You wanted to know what biaxial strain in the (001) plane brings the density of CaSe (rock salt) to 3.96 g/cm³, give or take 0.01 g/cm³. I ran PBEsol calculations in VASP 6.6.1 to find out. The set-up only allows runs at -1, 0, +1 and +2 %, so I can't check any intermediate values.

A first calculation at +2 % came out at 3.77 g/cm³. Because stretching a crystal usually lowers its density, a value that is too low tells you which side of the range to search. I therefore went to 0 % and got 3.90 g/cm³. A straight line through the last two runs reaches the target at about −0.9 %. The nearest available setting is −1 %, which gave 3.96 g/cm³. That falls within the tolerance, so no further runs were needed.